The question is at which pressure the band gap of Al3B5N8 (Pmm2) reaches 2.78 eV, within 0.02 eV. I answered it with rev-vdW-DF2 calculations in Quantum ESPRESSO 7.5. Only the following settings are available for the runs: 0, 1, 2 and 3 GPa.

Starting at 0 GPa, the run gives 2.64 eV. The first run already used the setting at the end of the range, and the value came out too low. That leaves only the settings on one side to try, so the next run was 2 GPa. It gave 2.81 eV. With the target bracketed by 0 GPa and 2 GPa, the next step is 1 GPa, which gives 2.73 eV. So the search finishes without a setting that works. The target 2.78 eV lies between the values for the adjacent settings 1 GPa and 2 GPa, and neither is within tolerance. 2 GPa is the nearer of the two at 2.81 eV. Drawing a straight line between them gives an estimate of about 1.6 GPa.